For Cs2LiInCl6 (R-3m), I determine with PBEsol calculations in VASP 6.6.1 the biaxial strain in the (0001) plane at which the effective hole mass comes to 1.529 mₑ within 0.009 mₑ. Calculations were feasible at -1.6, -0.8, 0, +0.8 and +1.6 % and at no other setting.

My first run, at 0 %, gives 1.571 mₑ.

The value lies above the target. With only one point I cannot tell the direction, so I try -1.6 % next and obtain 1.482 mₑ.

A straight line through the last two runs reaches the target at about -0.76 %. The nearest available setting is -0.8 %, which gives 1.524 mₑ.

This matches the target of 1.529 mₑ within the tolerance, so I stopped the search after three runs.